Calculations with PBE in Quantum ESPRESSO are used to find the pressure at which the volume per atom of PbTiO3 (cubic perovskite) comes to 11.55 Å³, within 0.05 Å³. Runs are possible at 0, 4, 8 and 16 GPa, and not at any setting in between.

The result of the first run, at 0 GPa, is 12.49 Å³.

It is known that pressure lowers the volume per atom. As the value obtained so far is too high, the search moves to 4 GPa, and the result there is 12.21 Å³.

The last two results, joined by a straight line, reach the target at about 13.4 GPa. A run at 16 GPa, the nearest setting, gives 11.55 Å³.

Since this falls within the tolerance, the search is complete after three runs.

The following table records each of these runs in sequence, from the first to the last.

<table>
<tr><th>pressure (GPa)</th><th>volume per atom (Å³)</th></tr>
<tr><td>0</td><td>12.49</td></tr>
<tr><td>4</td><td>12.21</td></tr>
<tr><td>16</td><td>11.55</td></tr>
</table>